This search looks among 12 crystals that contain indium for one with an effective electron mass of 0.294 mₑ, within 0.020 mₑ. Candidates are calculated one by one with optB88-vdW in VASP 6.6.1. All structures come from an earlier relaxation with PBEsol. Earlier calculations give the minimum direct gap of each candidate. The table lists these values.

| candidate | structure | minimum direct gap (eV) |
|---|---|---|
| Al5InAs6 | Pmm2 | 1.31 |
| ScInSi2O7 | C2 | 3.66 |
| NaInPI | R3m | 1.17 |
| InF3 | R-3c | 4.38 |
| Al5In3Sb8 | Cm | 0.66 |
| In2Te5 | I4/m | 0.79 |
| AlGa2InO6 | R3 | 2.99 |
| ScInN2 | C2/m | 1.50 |
| AlIn3P4 | P-43m | 1.18 |
| Ga2InBiO6 | R3 | 2.58 |
| ScInO3 | R3c | 2.94 |
| LiInPI | R3m | 1.04 |

Among crystals that contain indium, a larger minimum direct gap mostly goes with a larger effective electron mass. This follows from earlier results and guides the search.

NaInPI is the first candidate. It gives 0.369 mₑ. The result is above the target. The next choice is Al5In3Sb8, with a smaller minimum direct gap of 0.66 eV. It gives 0.050 mₑ. By a linear estimate, the target needs a minimum direct gap of about 1.05 eV. Among the remaining crystals, LiInPI is closest at 1.04 eV. Its result is 0.418 mₑ. Joining the last two results by a straight line points to a minimum direct gap near 0.91 eV. In2Te5 is nearest among those left, with 0.79 eV, and gives 0.305 mₑ. The result is close enough to the target of 0.294 mₑ. This crystal is the answer, found after four runs.